## Search among crystals that contain indium for a target minimum direct gap

Using DD-RSH-CAM in VASP 6.6.1, calculate the minimum direct gap of 10 crystals that contain indium one by one until one comes to 2.2 eV within 0.1 eV. Geometries: taken from a prior relaxation with r2SCAN.

The table gives the mean atomic mass of every candidate, already known before the search.

\begin{tabular}{lr}
\hline
candidate & mean atomic mass (u) \\
\hline
LaInSe3 (Pnma) & 98.13 \\
Al5InAs6 (C222) & 58.27 \\
Al5InSb6 (C222) & 81.69 \\
Al2In3P5 (I-4m2) & 55.33 \\
TaNbIn2O8 (P2) & 52.62 \\
InGaZnO4 (R3m) & 44.85 \\
GaInCdO4 (R3m) & 51.56 \\
InPSe2S2 (C2) & 61.31 \\
InPbAsSe (R3m) & 118.98 \\
Sc2AlInN4 (P3m1) & 35.97 \\
\hline
\end{tabular}

Past results for crystals that contain indium: where the mean atomic mass is higher, the minimum direct gap is mostly smaller. Choosing candidates on that basis.

Run 1: Al5InSb6, with a minimum direct gap of 1.8 eV.

Result below target. Next candidate Al5InAs6, whose mean atomic mass of 58.27 u is lower. It gives 2.3 eV.

Match found: this is the crystal that was looked for. Search closed.